The question is at what biaxial strain in the (010) plane the strain normal to the plane of VOF3 (P2_1/c) reaches -0.642 %, to within 0.100 %. It is answered by calculations with PET-OMat-S+D3(BJ) in UPET 0.3.1. We can run at -1.5, -0.75, +0.75 and +1.5 % and at no other settings.

We begin at -0.75 %, which gives 0.413 %.
Because a crystal that is stretched in a plane usually gets thinner across it, and the current value is too high, +0.75 % is the setting to try next. It gives -0.700 %.
Inside the tolerance, so no further runs are needed. Two runs in all.
Between the runs, an interpolation puts the exact value of -0.642 % at about +0.672 %.